Finding a crystal with the wanted electronic permittivity among crystals of space group I4_1/a

The goal is an electronic permittivity of 4.295, within 0.060, among 10 crystals of space group I4_1/a. We calculate candidates one by one with r2SCAN in the unnamed plane-wave code.

Previous calculations supply the band gap for all candidates. We list them here.

| candidate | band gap (eV) |
|---|---|
| YVO4 | 3.2 |
| HfGeO4 | 5.0 |
| ScVO4 | 2.8 |
| BaWS4 | 1.8 |
| ZrGeO4 | 4.6 |
| Li4HN | 2.5 |
| LaNbO4 | 4.7 |
| ThGeO4 | 4.9 |
| LaNbS4 | 1.6 |
| BaWO4 | 5.3 |

Earlier results for crystals of space group I4_1/a show that those with a larger band gap mostly have a lower electronic permittivity. We use this to guide the choice.

We begin with ZrGeO4 and obtain an electronic permittivity of 4.529. The result is too high. Next comes ThGeO4, whose band gap is larger at 4.9 eV, and it yields 4.111. A straight line through the last two results puts the target at a band gap of about 4.8 eV. Of the crystals left, LaNbO4 comes nearest, with 4.7 eV. It gives 4.328. The search therefore ends with this crystal as the one we are looking for.